For AlBN2 (P-6m2), a band gap of 1.849 eV is wanted, with a tolerance of 0.020 eV. The pressure is changed from run to run, and the band gap is calculated each time with PBE+D3(BJ) in GPAW. It should be kept in mind that runs are possible at 0, 1, 2 and 4 GPa and at no other settings.

A value of 2.212 eV is found in the first run, which is made at 0 GPa. The search was started at an extreme setting, and the result came out too high. Only one direction is left open. With 1 GPa, the next run yields 2.100 eV. The next setting is found with a straight line through the last two runs, which meets the target at about 3.2 GPa. At 4 GPa, the nearest setting available, a value of 1.855 eV is obtained. The target is therefore met within the tolerance, and the search ends here after three runs.